# Finding the strain along [0001] under uniaxial stress at which Co2NiAg (P3m1) reaches a given density

Using PET-OMat-S in UPET 0.3.1, we search for the strain along [0001] under uniaxial stress at which the density of Co2NiAg (P3m1) lies within 0.01 g/cm³ of 9.24 g/cm³. The setting cannot be varied freely here, because results can be obtained at -1, -0.5, 0, +0.5 and +1 % and at no other values.

We begin at 0 % and obtain 9.29 g/cm³.

So far the value is too high. Since stretching a crystal usually lowers its density, the next setting should lie on the side that corrects this, and we therefore try +0.5 %, which gives 9.27 g/cm³.

From a linear estimate through the last two runs, the target should lie near +1.25 %. The closest setting on offer is +1 %, which gives 9.24 g/cm³.

The result is within the tolerance of the target, so we stop here, having made three runs.